The task is to find the pressure at which the mean nearest-neighbour distance of GaInBi2O6 (P-6m2) reaches 2.0791 Å, within 0.0010 Å. PBEsol calculations in VASP 6.6.1 provide the answer. The setup permits calculations at 0, 1.5, 3 and 6 GPa and at no other settings.

The search begins at 0 GPa, which gives 2.0918 Å.

The current result is too high, and pressure usually brings the atoms closer together. The search therefore tries 3 GPa next and obtains 2.0792 Å.

This lies within the tolerance around the target of 2.0791 Å, so the search stops after two runs.